# Finding the strain along [0001] under uniaxial stress at which Ti3Co3Si2Ge (P-6) reaches a target density of states near the Fermi level

Target: a density of states near the Fermi level of 0.73 states/eV per atom for Ti3Co3Si2Ge (P-6), with a tolerance of 0.01 states/eV per atom. We vary the strain along [0001] under uniaxial stress and calculate each case with r2SCAN in VASP. Any run has to use one of -1.5, 0, +1.5 and +3 %. Settings in between are not available.

The first calculation is at +1.5 %, and it gives 0.64 states/eV per atom. That is too low. One run does not tell us which way to go, so we try −1.5 % next and get 0.74 states/eV per atom. That is inside the tolerance. No further runs are needed. For exactly 0.73 states/eV per atom, interpolation gives a setting of about −1.20 %.